Question: at which strain along [0001] under uniaxial stress does the density of Sc2Al2InN5 (R-3m) reach 5.133 g/cm³, within 0.005 g/cm³? Answered by calculations with PBE in SIESTA. Runs can be set up at -1, 0, +1 and +2 %. Intermediate settings are not possible.

The first calculation, at 0 %, yields 5.101 g/cm³.

Value too low at this point. Because stretching a crystal usually lowers its density, the correction points toward -1 %. Run at -1 %: 5.134 g/cm³.

The target was 5.133 g/cm³, and this result is within tolerance. Done.

By interpolation between the runs, the exact value 5.133 g/cm³ corresponds to about -0.97 %.